### Finding the pressure that gives TiO2 (I4_1/amd) a target band gap

We look for the pressure at which TiO2 (I4_1/amd) has a band gap of 2.01 eV, within 0.01 eV, using PBEsol calculations in SIESTA 5.4.2. Calculations are available only at the following settings: 0, 4, 8 and 12 GPa.

The first run, at 0 GPa, gives 2.04 eV. Starting at an extreme setting gave a value above the target. The remaining candidates therefore all lie on one side, and 8 GPa is tried next. The result is 1.95 eV. Drawing a straight line through the last two results puts the target near 2.7 GPa. At the nearest setting, 4 GPa, the result is 2.01 eV. The result is close enough to the target of 2.01 eV, and the search stops here.